We look for the pressure that brings the mean nearest-neighbour distance of AuC6 (P6/mmm) to 1.595 Å, to within 0.003 Å, with PBEsol calculations run in GPAW. Runs can be done only at 0, 3, 6, 9 and 12 GPa.

We start at 3 GPa and obtain 1.621 Å. So far the result is too high, and pressure usually brings the atoms closer together. The search therefore moves to 6 GPa and obtains 1.606 Å. The linear estimate from the last two runs is about 8.2 GPa, so the next run is at 9 GPa, the closest available setting: 1.594 Å. That meets the target 1.595 Å within the tolerance. Search complete after three runs.